## How the bulk modulus of MgHgO2 (R-3m) responds to share of Mg replaced by Ca

The target is a bulk modulus of 103 GPa for MgHgO2 (R-3m), with a tolerance of 1 GPa. The setting varied is the share of Mg replaced by Ca. Each run uses PBEsol in the unnamed code. Calculations could be carried out at 0, 33.3, 66.7 and 100 % and at no other settings.

At 66.7 %, the calculation yields 82 GPa. The target is higher than this. A second point at 33.3 % is taken to find the direction. It returns 92 GPa.

Moving further in the same direction, we run at 0 %. It returns 103 GPa. The tolerance is met, and the search stops after three runs.